# Tuning the in-plane stress of HfTi3O8 (C222) through the biaxial strain in the (100) plane

At which biaxial strain in the (100) plane does the in-plane stress of HfTi3O8 (C222) come to -2.87 GPa, within 0.60 GPa? This is answered with calculations using PBEsol in VASP. At settings other than -3, -1.5, +1.5 and +3 %, no runs could be done.

A first run at -3 % results in -6.44 GPa.

Up to this point the value was too low. It is known that more stretching needs more tensile stress, so the search moved to +1.5 % and obtained 3.07 GPa.

A linear estimate from the last two runs puts the target at about -1.3 %, so the next run is at -1.5 %, the nearest setting available. It gives -3.16 GPa.

This is within the tolerance, so the search ended after three runs.